Which pressure gives MgCdSn2O6 (R3) the density we want

This search looks for the pressure that gives MgCdSn2O6 (R3) a density of 6.46 g/cm³, within 0.03 g/cm³. All runs use PBE in CP2K 2026.2. Only a fixed set of settings is available for runs, namely 0, 4, 8 and 16 GPa.

The first result, at 0 GPa, is 6.07 g/cm³. Given that pressure raises the density, and with the last value too low, the search moves on to 4 GPa. That run gives 6.26 g/cm³.

A linear estimate based on the last two runs lands at about 8.2 GPa. The run at the nearest setting, 8 GPa, gives 6.44 g/cm³. This falls inside the tolerance, so the search is finished.